One at a time, 12 crystals of space group Pmmn are calculated with optB88-vdW in SIESTA until one reaches a density of 6.5 g/cm³, within 0.2 g/cm³. Each candidate's mean atomic mass is known in advance and listed below.

```
candidate	mean atomic mass (u)
FeClO	35.8
CaMgO2	24.1
Sb2O3	58.3
Ag3Sn	110.6
CaCu2O3	35.9
AlIO	56.6
NiSBr	56.9
ZnCu2O3	40.1
NiSi	43.4
AlClO	26.1
MgZnO2	30.4
HfTiO4	48.4
```

The choice draws on earlier results for crystals of space group Pmmn: there, a higher mean atomic mass usually comes with a higher density. For MgZnO2, the first candidate, the density comes out as 5.1 g/cm³. This is too low, so the next candidate has a higher mean atomic mass: HfTiO4, at 48.4 u. It gives 7.6 g/cm³. By a linear estimate from the last two results, the target lies near a mean atomic mass of 40.5 u. The closest candidate left is ZnCu2O3 (40.1 u), which yields 6.4 g/cm³. That matches the target of 6.5 g/cm³, so this is the crystal sought. The search ends after three runs.